## Finding a crystal with a chosen density among crystals that contain lead

This part records a search among 12 crystals that contain lead for a density of 8.7 g/cm³, within 0.3 g/cm³. Each candidate was calculated on its own with PBEsol in GPAW. Each candidate is listed below with its mean atomic mass, known in advance.

```
candidate     structure  mean atomic mass (u)
SiSnPbC          Pmn2_1                  91.5
SnPbSb2Cl2O4       Amm2                  70.4
HgPb            WC type                 203.9
Ni2AuPb         Heusler                 130.4
Ba2ZrPbO6          I4/m                  66.9
Si3Pb               R3m                  72.9
SnPbTeS            P2/m                 121.4
SnPbTeS              Cm                 121.4
TaMnSi2Pb2         C2/m                 117.7
Sr3PbF8           Pm-3m                  51.8
LaPbB12          P4/mmm                  34.0
Sn2Pb3Te3Se2       Imm2                 140.0
```

Earlier results show that, among crystals that contain lead, a higher mean atomic mass mostly goes with a higher density. This guided which candidate I tried next.

1. The first candidate was Ni2AuPb. Its density came out as 14.4 g/cm³.
2. Since the result was too high, the next candidate needed a lower mean atomic mass. I chose LaPbB12, with 34.0 u, and got 5.5 g/cm³.
3. The last two results place the target at a mean atomic mass of about 68.7 u on a straight line. Nearest among the remaining crystals is SnPbSb2Cl2O4 (70.4 u), which gave 6.5 g/cm³.
4. The value lies below the target, so I went on to TaMnSi2Pb2, whose mean atomic mass is higher (117.7 u). It gave 10.3 g/cm³.
5. A linear estimate from the last two results points to a mean atomic mass of about 97.8 u. Among those left, SiSnPbC with 91.5 u comes closest, and its result was 7.6 g/cm³.

The search ended with no crystal found. From the rule I followed and the values collected so far, I expected the mean atomic mass of the wanted crystal to fall between 91.5 u and 117.7 u. No candidate left untried has a mean atomic mass in that interval. Of the crystals I did compute, SiSnPbC came closest, with 7.6 g/cm³.